Which of 12 crystals that contain potassium has a band gap within 0.200 eV of 4.925 eV? Candidates are calculated one by one with PBE in VASP 6.6.1. The table lists the formation energy of each candidate, taken from earlier calculations.

```
candidate,formation energy (eV/atom)
KO (P-62m),-1.047
K3NaTe2 (P-4m2),-0.980
KBiP2Se6 (P2_1),-0.408
K2TiWO6 (R3m),-2.416
K2NaAlAsP (Ima2),-0.570
K4AsI (I4/mmm),-0.618
KZn2Ga2 (P4/nmm),-0.039
KZrTiBiO6 (Cm),-2.494
K2NaCrF6 (Fm-3m),-2.842
K3GaP2 (C2/c),-0.389
RbKSr2Cl6 (Cmmm),-2.284
KNaTiF6 (F-43m),-3.238
```

The candidates are crystals that contain potassium. For such crystals that contain potassium, earlier results link a higher formation energy with a smaller band gap in most cases. The choice relies on this link.

K3GaP2 is calculated first and gives 1.276 eV.

The value falls short of the target, so the search moves to a lower formation energy. KNaTiF6, at -3.238 eV/atom, gives 4.769 eV.

This crystal is the one that was looked for, and the search ends here.